The task was to identify, among 10 crystals that contain nitrogen, a crystal with a Debye temperature of 936.4 K ± 20.0 K. I calculated candidates one by one using PBE in Quantum ESPRESSO 7.5. From earlier calculations I already have the volume per atom for every candidate, as shown in the following table.

```
candidate    structure  volume per atom (Å³)
LuN          rock salt                 13.26
B2PN               R3m                  8.87
Ti3NbN4          Pm-3m                  9.93
Sc2GaN3          P-3m1                 10.89
InN        zinc blende                 16.13
Zr2HfN3          P-3m1                 12.00
Si3N4            I-43d                  9.77
NaSiGeN3            Cm                 11.67
ScIn2N3          P-3m1                 12.46
ScHfN2          P4/mmm                 11.53
```

For crystals that contain nitrogen, earlier results show that a larger volume per atom mostly goes with a lower Debye temperature, and I choose the next candidate on that basis.

I started with Si3N4 and obtained 1020.5 K.

Since the value exceeds the target, I took Sc2GaN3, whose volume per atom is larger at 10.89 Å³. The result was 674.5 K.

The two latest results, joined by a straight line, point to a volume per atom of roughly 10.04 Å³. I chose Ti3NbN4, whose volume per atom of 9.93 Å³ is closest, and got 855.0 K.

I stopped after three runs without finding the crystal. Given the search rule and my results, its volume per atom should lie between 9.77 Å³ and 9.93 Å³, and every untried candidate falls outside that range. The best I reached was 855.0 K for Ti3NbN4.